**NbC (rock salt): mean nearest-neighbour distance as controlled by biaxial strain in the (111) plane**

Using PBEsol in CP2K, the biaxial strain in the (111) plane was adjusted from run to run to bring the mean nearest-neighbour distance of NbC (rock salt) to 2.19 Å, within 0.01 Å. The available settings are limited to -4.5, -3, -1.5 and 0 %.

At 0 %, the starting point, the result is 2.23 Å. The current value is too high, and stretching a crystal usually moves its atoms apart. The search therefore continued with -3 %, which produced 2.21 Å. Moving further in the same direction, to -4.5 %, gives 2.19 Å. The value is accepted, being within the tolerance, and the search ends.